Which of 12 crystals that contain lead has an effective electron mass of 0.71 mₑ, within 0.02 mₑ? The effective electron mass is calculated one candidate at a time with SCAN in VASP 6.6.1.

For each candidate, the minimum direct gap from earlier calculations is shown in the table.

```
candidate	minimum direct gap (eV)
Mg2PbTe2Se (Imm2)	1.9
Pb4Se3S (P-6m2)	1.3
CsPbI2Br (P4/mmm)	1.6
ZrAl2PbO6 (P4/mmm)	3.1
Mg4SiPbO8 (F-43m)	2.3
ZrAl2PbO6 (R32)	3.1
Pb2SeSO6 (Pm)	3.4
RbPbI2Br (P4/mmm)	1.6
CaHfPb2O6 (P4mm)	2.0
RbPbBr3 (cubic perovskite)	1.9
PbS (P6_3/mmc)	1.6
TaPb2BiO6 (C2/m)	2.5
```

The choice is guided by earlier results for crystals that contain lead. In these, the effective electron mass is mostly larger where the minimum direct gap is larger. The first candidate is CaHfPb2O6. Its effective electron mass comes out at 0.28 mₑ. Too low. Next is ZrAl2PbO6 (P4/mmm), whose minimum direct gap is larger at 3.1 eV. The result is 0.72 mₑ. This crystal matches the target. No further candidates are needed.